Problem: find the biaxial strain in the (0001) plane for which the volume per atom of Sb (R-3m) is 32.9 Å³, within 0.1 Å³. Method: calculations with PBE, carried out in VASP. The available settings are 0, +1.2, +2.4 and +3.6 %, and no other values can be run.

At 0 %, the first calculation gives 31.8 Å³. It is known that stretching a crystal usually gives it more volume. Since the value so far is too low, this points the search toward +1.2 %, and that setting gives 32.1 Å³. The linear estimate from the last two runs is about +4.4 %. The closest setting we can use is +3.6 %, and there the result is 32.9 Å³. This meets the target of 32.9 Å³ within the tolerance, and the search ends.